This part of the data set asks which of 12 crystals that contain aluminium has a Young's modulus of 155.8 GPa, within 10.0 GPa. The Young's modulus is calculated for one candidate at a time with MACE-MPA-0 in MACE 0.3.16. Previous calculations provide the volume per atom of each candidate. They are summarised in the table below.

<table>
<tr><th>candidate</th><th>structure</th><th>volume per atom (Å³)</th></tr>
<tr><td>V3AlC2</td><td>P6_3/mmc</td><td>10.94</td></tr>
<tr><td>Al8CoCuRh2</td><td>Cmmm</td><td>16.23</td></tr>
<tr><td>NaLiAl2Se4</td><td>C222_1</td><td>25.99</td></tr>
<tr><td>TaAl5Rh4</td><td>P4/mmm</td><td>14.13</td></tr>
<tr><td>AlGa6InO12</td><td>P1</td><td>11.21</td></tr>
<tr><td>Al3FeCo4</td><td>P4/mmm</td><td>11.66</td></tr>
<tr><td>AlPO4</td><td>C222_1</td><td>16.05</td></tr>
<tr><td>Al2Ga2InAs4P</td><td>Cm</td><td>24.01</td></tr>
<tr><td>Cr2AlSi</td><td>P6_3/mmc</td><td>12.42</td></tr>
<tr><td>Al2Ga2AsN3</td><td>R3m</td><td>13.42</td></tr>
<tr><td>Al3Cu2AgO6</td><td>C2/m</td><td>10.72</td></tr>
<tr><td>Ti3Al2Mo3C4</td><td>P3m1</td><td>12.33</td></tr>
</table>

Within crystals that contain aluminium, previous results show an opposite trend between the two properties: as the volume per atom increases, the Young's modulus mostly decreases. The next candidate is chosen with this in mind. The first candidate is V3AlC2, and its Young's modulus comes out as 331.9 GPa. The last result is too high, so a crystal with a larger volume per atom is next: Al8CoCuRh2, whose volume per atom is 16.23 Å³. It gives 159.3 GPa. This crystal fits the search, and no further candidates are needed.